The task here is to find the thickness of a film with (11-20) faces at which GaAlSb2 (P3m1) has a mean nearest-neighbour distance of 2.6498 Å, allowing 0.0010 Å either way. The calculations use SevenNet-l3i5 in SevenNet 0.13.0. I can only run the calculation at the following settings: 4.4, 6.6, 8.8 and 11 Å.

A run at 11 Å comes first, and it yields 2.6555 Å.

Since I began at an extreme setting and the value was too high, every remaining candidate lies on one side of it. I therefore move to 8.8 Å and obtain 2.6496 Å.

This is within the tolerance, so the search ends here.